# Selecting among crystals of three elements by their elastic constant C12

The aim is to find, among 9 crystals of three elements, a crystal whose elastic constant C12 is 38.5 GPa to within 1.0 GPa. Candidates were calculated one after another using CHGNet 0.3.0+D3(BJ) in the chgnet package. The mean nearest-neighbour distance of each candidate is known from earlier calculations and is listed in the table below.

```json
[
  {"candidate": "Zn2SeS (R3m)", "mean nearest-neighbour distance (Å)": 2.36},
  {"candidate": "Cd2SeS (R3m)", "mean nearest-neighbour distance (Å)": 2.56},
  {"candidate": "BiBrO (P4/nmm)", "mean nearest-neighbour distance (Å)": 2.61},
  {"candidate": "Al2SeS (P-3m1)", "mean nearest-neighbour distance (Å)": 2.38},
  {"candidate": "Bi2Te2Se (R-3m)", "mean nearest-neighbour distance (Å)": 3.05},
  {"candidate": "BiClO (P4/nmm)", "mean nearest-neighbour distance (Å)": 2.58},
  {"candidate": "Mg2SeS (R3m)", "mean nearest-neighbour distance (Å)": 2.46},
  {"candidate": "Bi2Te2S (R-3m)", "mean nearest-neighbour distance (Å)": 3.00},
  {"candidate": "BiIO (P4/nmm)", "mean nearest-neighbour distance (Å)": 2.68}
]
```

Earlier results for crystals of three elements show that those with a larger mean nearest-neighbour distance mostly have a lower elastic constant C12. This tendency guides the choice of the next candidate. The search begins with BiBrO, which gives 44.4 GPa. As the result exceeds the target, the search moves to a larger mean nearest-neighbour distance. The next candidate, BiIO (2.68 Å), yields 38.0 GPa. The result falls within the tolerance, so this crystal is the one that was looked for, and the search ends after two runs.